In this exercise we ask at which biaxial strain in the (001) plane the band gap of Rb2GeSe3 (C2/m) reaches 1.481 eV, within 0.008 eV. We answer the question with PBEsol calculations in GPAW. Keep in mind that runs are available only at -1.5, 0, +1.5 and +3 %, so the answer has to be one of these values.

Our first run is at +3 %, and it comes out at 1.498 eV. Since the first run already sat at an end of the range and came out too high, the search can only move the other way. +1.5 % gives 1.458 eV. The search ends without a match. The neighbouring settings +1.5 % and +3 % give results on either side of the target of 1.481 eV, but neither falls within the tolerance. The closer of the two is +3 %, with 1.498 eV, and a straight line between the two results would reach the target at about +2.4 %.